Using SevenNet-l3i5 in SevenNet, we calculate the film height of Zr2TeSe2S (single layer) at several settings of the biaxial strain in its plane, looking for the one that gives 3.54 Å within 0.01 Å. Runs are available at -1, 0, +1 and +2 % and at no other settings.

Starting at 0 %, the calculation returns 3.50 Å. Since the value is too low and one run gives no direction, we probe at +2 %. This gives 3.42 Å.

From a linear estimate through the last two runs we get about −1.0 %, so we run at the nearest available setting, −1 %. It gives 3.54 Å. This is close enough: −1 % gives 3.54 Å, so the target of 3.54 Å is met after three runs.